## A search among crystals that contain gallium for a given minimum direct gap

Which of 12 crystals that contain gallium has a minimum direct gap of 5.0 eV, within 0.2 eV? The minimum direct gap is calculated with HSE06 in VASP 6.6.1, one candidate at a time. Earlier calculations give the following values of volume per atom for the candidates.

| candidate | structure | volume per atom (Å³) |
|---|---|---|
| GaInCuAgSe4 | I-4 | 24.99 |
| Ga6SbAs4P | P3m1 | 23.37 |
| Sc2GaInN4 | P2/m | 11.19 |
| AlGa2As2P | Imm2 | 22.00 |
| Ga2In3P5 | I-4m2 | 23.46 |
| ScGaN2 | R-3m | 10.36 |
| GaIn6As7 | R3 | 27.56 |
| Mg2GaAuS4 | I-42m | 21.89 |
| AgGaS2 | P-4m2 | 21.60 |
| Ga4InSb4P | I-4 | 27.97 |
| LaGaO3 | cubic perovskite | 11.62 |
| TaGaO4 | P2/c | 10.62 |

The choice of candidates follows a trend seen in earlier results for crystals that contain gallium, where a larger volume per atom mostly goes with a smaller minimum direct gap. The search starts with Ga4InSb4P, which gives 0.9 eV. This is below the target, so the next candidate has a smaller volume per atom: LaGaO3, with a volume per atom of 11.62 Å³. It gives 5.0 eV. This lies inside the tolerance, which identifies this crystal as the one sought.